**Setting the lattice parameter a of Sr2TaBiO6 (P4/mmm) by pressure**

For Sr2TaBiO6 (P4/mmm), which pressure gives a lattice parameter a of 4.2283 Å within 0.0060 Å? Calculations with SevenNet-l3i5 in SevenNet answer this. Results can be obtained only for 0, 3, 6 and 12 GPa.

We begin at 0 GPa and get 4.2805 Å.

The value so far is too high. Since pressure usually shortens the lattice parameters, the next setting is 3 GPa. It gives 4.2462 Å.

The change helped but fell short. A run further out, at 12 GPa, gives 4.1574 Å.

The last two points, joined by a straight line, hit the target near 4.8 GPa. Next run: 6 GPa. Result: 4.2143 Å.

The target 4.2283 Å sits between the results for 3 GPa and 6 GPa. These settings are neighbours, and no setting lies between them. Neither result is within the tolerance. Best result: 4.2143 Å, from 6 GPa. Estimated crossing point on a straight line: about 4.7 GPa.

Table of all runs, in the order performed:

| pressure (GPa) | a (Å) |
|---|---|
| 0 | 4.2805 |
| 3 | 4.2462 |
| 12 | 4.1574 |
| 6 | 4.2143 |